This exercise looks for a shear modulus of 102.80 GPa, within 2.00 GPa, among 11 crystals that contain oxygen. Candidates are run one after the other with MACE-MPA-0+D3(BJ) in MACE.

Known values of the formation energy from earlier calculations are given for all candidates in the table below.

| candidate | structure | formation energy (eV/atom) |
|---|---|---|
| LaLuSc2O6 | R3 | -3.7775 |
| TlSbO2 | P4mm | -1.1981 |
| SnSiO4 | F-43m | -2.1101 |
| Ba2ZrSnO6 | P4/mmm | -2.9717 |
| ScAlO3 | R32 | -3.4333 |
| GeSb2O5 | Cmc2_1 | -1.6272 |
| GdGa3O6 | Cm | -2.4122 |
| Pb2CO6 | C2 | -1.0657 |
| SrSc2TiO6 | Imm2 | -3.4225 |
| ZrZnO3 | R3c | -2.6975 |
| Na2CaZrO4 | P1 | -2.8422 |

Within crystals that contain oxygen, earlier results show that the shear modulus is mostly lower when the formation energy is higher. Candidates are chosen with this in mind.

The first candidate is Na2CaZrO4. Its shear modulus comes out as 61.08 GPa. Since the value is below the target, the next choice is ScAlO3, whose formation energy is lower at -3.4333 eV/atom. The result is 101.44 GPa. This is the crystal the search was looking for.